We want to find the pressure at which C (diamond) has a minimum direct gap of 6.986 eV, give or take 0.004 eV. To get there, we run HSE06@PBE in GPAW. All structures had already been relaxed with PBEsol before these calculations. We can only run it at 0, 3, 6, 9 and 12 GPa, so those are the settings to pick from.

We start at 0 GPa and get 6.943 eV.

Here the first run already used the outermost setting and landed too low. With only one side left to try, we take 6 GPa, and the result is 6.985 eV. This result meets the target within the tolerance, and with two runs made, we're finished.